**A worked search: the band gap of crystals that contain arsenic**

In this example we had 9 crystals that contain arsenic and wanted to find one with a band gap of 1.33 eV, within 0.06 eV. We calculated the band gap with PBEsol in VASP 6.6.1, one candidate at a time. For each candidate, the formation energy was available from earlier calculations, and we gathered these values into the table below.

| candidate | structure | formation energy (eV/atom) |
|---|---|---|
| Al2BAsP2 | I-4m2 | −0.219 |
| MgHgAs2O7 | C2 | −1.394 |
| Al5InSb2As4 | Pm | −0.256 |
| Al5In3As8 | P3m1 | −0.316 |
| Al2In2As3N | P3m1 | −0.207 |
| TaNb2AsO10 | P-4 | −2.353 |
| B8AsP3N4 | R3m | −0.242 |
| Cd2GeSnAs4 | Aem2 | −0.033 |
| NaMg4As2P | P4/mmm | −0.541 |

We used a trend seen in earlier results for crystals that contain arsenic: those with a higher formation energy mostly had a smaller band gap. This guided which candidate we picked.

The search started with Al2In2As3N. The calculation gave 0.00 eV.

We were below the target. Following the rule of thumb, we tried MgHgAs2O7, whose formation energy of −1.394 eV/atom is lower. The result was 1.55 eV.

Too high. We moved to a crystal with a higher formation energy and chose NaMg4As2P, at −0.541 eV/atom. Its result was 0.64 eV.

The results and the rule behind the search told us that the wanted crystal should have a formation energy between −1.394 eV/atom and −0.541 eV/atom. Since no candidate we had not yet tried lay in that range, we stopped there. Of the crystals we computed, MgHgAs2O7 came closest, with a value of 1.55 eV.